A screen of crystals that contain phosphorus by volume per atom

Out of 15 crystals that contain phosphorus, which one has a volume per atom of 12.882 Å³ (within 0.700 Å³)? To find out, we calculated the volume per atom for the candidates one after the other, using MACE-MPA-0 in MACE 0.3.16. The known mean atomic mass values of the candidates are these:

```
candidate   structure  mean atomic mass (u)
Sr3P2O8          R-3m                    35
GaIn2Sb2P       I-4m2                    96
In4BiSbP2         R3m                   106
Sr3P4            Fdd2                    55
Al6Ga2As7P         Cm                    54
Ga2In3P5         Imm2                    64
LaZnPO           R-3m                    63
Ga3PN2          I-4m2                    45
SrSnP          P4/nmm                    79
Mg4SnPbP4       I-42m                    55
VP          NiAs type                    41
GaIn5As5P        P3m1                    87
GaIn2P3            Cm                    65
LiPO2            R-3m                    17
Sc2PBr3        P4/mmm                    60
```

Previous results for crystals that contain phosphorus suggest that the mean atomic mass and the volume per atom tend to rise together: a higher mean atomic mass mostly means a larger volume per atom. We let this guide our choice.

1. The first candidate is In4BiSbP2, and its volume per atom comes out as 31.964 Å³.
2. The value is above the target, so we picked Ga3PN2, which has a lower mean atomic mass (45 u). Its result is 14.462 Å³.
3. The linear estimate from the last two results is a mean atomic mass of about 39 u. We chose VP, the nearest of those left at 41 u, and got 13.184 Å³.

This crystal fits the target of 12.882 Å³, and the search ends after three runs.